### Finding the biaxial strain in the (010) plane that gives Si3Ge3N8 (C2) the wanted minimum direct gap

Let's find which biaxial strain in the (010) plane brings the minimum direct gap of Si3Ge3N8 (C2) to 2.65 eV, within 0.01 eV. The calculations use PBE in CP2K. We can only run the calculation at a fixed set of settings, namely 0, +0.75, +1.5 and +2.25 %.

We start at 0 % and get 2.73 eV. So the opening run was at the edge of the range, and it gave too high a value. There is no room to go further out, which means every remaining candidate is on one side. We take +1.5 % next and get 2.57 eV. A straight line through the last two results hits the target at roughly +0.75 %. The nearest setting to that is +0.75 %, which gives 2.65 eV. At +0.75 %, with 2.65 eV, we're within the tolerance, and we can stop after three runs.